Finding the strain along [11-20] under uniaxial stress that gives La (hcp) the wanted volume per atom

To find the strain along [11-20] under uniaxial stress that brings the volume per atom of La (hcp) to 35.726 Å³, within a tolerance of 0.040 Å³, a sequence of LDA calculations was run with CP2K. Only the settings -2.4, -1.2, 0, +1.2 and +2.4 % are accessible to the calculations, which restricts the comparison to these points.

The opening run is made at 0 % and returns 35.303 Å³. The result so far was too low, and since stretching a crystal usually gives it more volume, the next run used +1.2 %, which gave 35.496 Å³.

Linear estimation from the two most recent results places the target near +2.6 %. The closest setting on offer is +2.4 %, where the result is 35.700 Å³. The result is therefore close enough to the target, and the search concluded after three runs.